At which biaxial strain in the (0001) plane does the mean nearest-neighbour distance of Cu2SeS (P3m1) reach 2.252 Å, within 0.001 Å? We answer this with LDA calculations in VASP. The calculations are limited to a fixed set of settings, namely -1.5, -0.75, 0, +0.75 and +1.5 %.

A first calculation at 0 % yields 2.245 Å.

So far the value is too low. Since stretching a crystal usually moves its atoms apart, the next run moves to the side that this points to, with +0.75 %, and gives 2.252 Å. The result falls within the tolerance, which completes the search in two runs.